Goal: a band gap of 1.697 eV for GeC (zinc blende), within 0.005 eV, by choice of strain along [111] under uniaxial stress. The runs are done with PBE in CP2K. The choice of settings is limited to 0, +1.2, +2.4 and +3.6 %.

The first run, at 0 %, gives 1.800 eV. The first result, taken at an end of the range, was too high. This leaves only one direction open. Running with +1.2 % gives 1.771 eV.

A straight line through the last two runs reaches the target at about +4.3 %. The nearest available setting is +3.6 %, which gives 1.694 eV. The result lies within the tolerance, and the target of 1.697 eV is met after three runs.